# A target band gap among crystals that contain silicon

The aim is to find, among 10 crystals that contain silicon, a crystal whose band gap comes to 6.00 eV within 0.30 eV. The band gap of one candidate at a time is calculated with HSE06 in VASP 6.6.1.

Earlier calculations supply the mean nearest-neighbour distance of the candidates, and the table below gathers these values.

```
candidate              mean nearest-neighbour distance (Å)
SiO2 (I4_1/amd)                                      1.755
ZnSiO3 (R3c)                                         1.817
SiN2 (Pa-3)                                          1.598
Si3CN4 (Pm)                                          1.629
SiGe (P3m1)                                          2.398
CoSi (CsCl type)                                     2.393
PdPtSi (half-Heusler)                                2.458
GaSiCN (P3m1)                                        1.850
LaYSi2O7 (C2)                                        1.752
Li2HgSiTe3S (Cm)                                     2.421
```

In earlier results for crystals that contain silicon, a smaller band gap mostly appears together with a larger mean nearest-neighbour distance, and the search used this relation to decide which candidates to calculate.

The search starts with SiGe, whose band gap comes out at 1.08 eV. Being below the target, this calls for a smaller mean nearest-neighbour distance. The next candidate is therefore ZnSiO3, whose mean nearest-neighbour distance of 1.817 Å leads to 5.84 eV. This crystal is the one that was looked for, and the search stopped here.